Target: a density of 10.54 g/cm³ (tolerance 0.20 g/cm³) for LaBi (rock salt), to be reached by adjusting the pressure. Method r2SCAN, code unnamed. No settings other than -2, -1, 0, 1.8, 4.2, 9, 18, 30, 45 and 60 GPa can be run.

A first calculation at 0 GPa yields 7.81 g/cm³. Pressure raises the density. With the value too low, 18 GPa is the next setting, and it yields 9.77 g/cm³. A straight line through the last two runs reaches the target at about 25.1 GPa. The nearest available setting is 30 GPa, which gives 10.67 g/cm³. That meets the target of 10.54 g/cm³. Search complete.